This memo tracks a search on MoSe2 (R3m). The number of layers is varied until the minimum direct gap is 1.49 eV within 0.01 eV. All runs use TPSS in VASP. Before these calculations, the structures were relaxed with PBE+D3(BJ). The run grid is fixed at 1, 2, 3 and 4 layers. Points between these settings cannot be run.

The first run is at 4 layers. It gives 1.34 eV. Too low on the first run, which used an end setting. The remaining settings all lie on one side. Next: 3 layers. Result: 1.42 eV. Moving the right way, but not yet there. Next run: 2 layers. It gives 1.49 eV. 1.49 eV at 2 layers is close enough to 1.49 eV. The search ends after three runs.